Goal: an in-plane stress of 4.0 GPa for Zr2Ti2CoPt (C2/m), within 0.4 GPa, by choosing the biaxial strain in the (100) plane. Method: PBEsol, run in VASP. Only the settings -2, -1, +1 and +2 % are open to us.

The search starts at -2 %, which gives -4.7 GPa.
At this point the value is too low. A known fact helps here: more stretching needs more tensile stress. It points the search toward -1 %. The value for -1 % is -2.3 GPa.
By a linear estimate, the target lies at about +1.6 %. The nearest setting available is +2 %, which yields 4.1 GPa.
That result is close enough to the target of 4.0 GPa. The search stops here.

Here is the full list of runs, in the order in which they were made.

```
strain (%),in-plane stress (GPa)
-2,-4.7
-1,-2.3
2,4.1
```